# How the density of Ga2InSbP2 (Imm2) responds to biaxial strain in the (010) plane

This search looks for the biaxial strain in the (010) plane that brings the density of Ga2InSbP2 (Imm2) to 4.89 g/cm³. A deviation of up to 0.01 g/cm³ is accepted. All runs use PBEsol in SIESTA. The set of possible settings was limited to 0, +0.5, +1 and +1.5 %.

We begin at +1 %. The result is 4.82 g/cm³. The value obtained so far is too low. Since stretching a crystal usually lowers its density, the search moves to +0.5 %. This run gives 4.86 g/cm³.

By a linear estimate, the target lies at roughly +0.13 %. The run is made at 0 %, the nearest available setting. It returns 4.89 g/cm³. The tolerance is met, and the search stops after three runs.